### Which of the crystals that contain silicon has the wanted minimum direct gap?

We search 12 crystals that contain silicon for a crystal whose minimum direct gap is 4.508 eV to within 0.200 eV. Each candidate is calculated separately with PBEsol, using VASP 6.6.1.

Earlier calculations provide the mean nearest-neighbour distance of all candidates, listed here.

| candidate | structure | mean nearest-neighbour distance (Å) |
|---|---|---|
| Si3SO8 | C2 | 1.603 |
| BeAl2SiN4 | I-42m | 1.797 |
| Si5Ge7 | Pm | 2.388 |
| Zn3CdSiSnO8 | R3m | 1.897 |
| Al2Ga2SiO8 | Cm | 1.797 |
| ZnCu2SiS4 | I-4 | 2.205 |
| TiSi4C5 | Imm2 | 1.897 |
| HfSi3O8 | R3m | 1.639 |
| Cd4SiSnO8 | C2/m | 1.975 |
| Si2SnO6 | C2 | 1.662 |
| Os2Si3 | P-4c2 | 2.343 |
| Si5PbN8 | I-4 | 1.760 |

The choice is guided by earlier results for crystals that contain silicon, in which a larger mean nearest-neighbour distance mostly goes with a smaller minimum direct gap.

We start with Cd4SiSnO8, which gives 0.314 eV.

The value is too low. Si3SO8, whose mean nearest-neighbour distance is smaller at 1.603 Å, comes next and gives 4.649 eV.

This crystal therefore meets the target of 4.508 eV, and the search is complete.